**Which of the crystals of three elements has the required Young's modulus**

The aim is to find, among 10 crystals of three elements, one with a Young's modulus of 210 GPa to within 9 GPa. Each candidate was calculated in turn with SevenNet-0 in SevenNet 0.13.0. The table gives the volume per atom of each candidate, taken from earlier calculations.

| candidate | structure | volume per atom (Å³) |
|---|---|---|
| CrWSi4 | Cmmm | 12.8 |
| Mn2FeIr | Heusler | 13.0 |
| SiSn3O8 | R-3 | 10.5 |
| SnC3O8 | C2 | 9.9 |
| Ag6Si2B | P-62m | 16.7 |
| Mg2TeS | P3m1 | 28.4 |
| Hf6AlC7 | R-3m | 12.2 |
| Si4Ge3Sn3 | Imm2 | 25.3 |
| Co2PdSi6 | P-3m1 | 13.9 |
| GaInSb2 | C2/m | 26.3 |

The choice is guided by earlier results for crystals of three elements: in these, a larger volume per atom usually comes with a lower Young's modulus.

We began with Mn2FeIr, which gives 119 GPa. Since the value falls short, we chose SiSn3O8, with a smaller volume per atom of 10.5 Å³, and obtained 272 GPa. Linearly, the target should lie at a volume per atom of about 11.5 Å³. The nearest remaining crystal is Hf6AlC7 (12.2 Å³), which gives 345 GPa. For Hf6AlC7 the value went the wrong way despite the rule of thumb, which shows that the volume per atom does not decide everything. We carried on. Since the value was too high, the next candidate needed a larger volume per atom. We took CrWSi4 (12.8 Å³), which gave 204 GPa. This meets the target of 210 GPa, so it is the crystal in question.